Using PBEsol in VASP 6.6.1, runs at several settings of pressure are made until the mean nearest-neighbour distance of BN (zinc blende) lies within 0.001 Å of 1.556 Å. The setting must be one of 0, 5, 10 and 20 GPa, as no other runs are possible.

Run one is made at 0 GPa and gives 1.562 Å.

Here the value is too high. It is known that pressure usually brings the atoms closer together, so 5 GPa is chosen next. The run gives 1.556 Å. That result is close enough to the target of 1.556 Å, and the search stops after two runs.